### Reaching a target volume per atom in Al2AsP (R3m) by adjusting the biaxial strain in the (0001) plane

Which biaxial strain in the (0001) plane gives Al2AsP (R3m) a volume per atom of 22.738 Å³, within 0.080 Å³? Calculations with r2SCAN, carried out in GPAW, settle this. Runs can be carried out at 0, +1.5, +3 and +4.5 %, and at no other setting.

At 0 %, the first calculation gives 21.728 Å³. The value so far is too low. It is known that stretching a crystal usually gives it more volume. The next run therefore uses +1.5 %, which gives 22.222 Å³.

Drawing a straight line through the two latest points places the target near +3.1 %. The run is made at +3 %, the nearest available setting, and gives 22.726 Å³. The target of 22.738 Å³ is thus met within the tolerance. The search ends after three runs.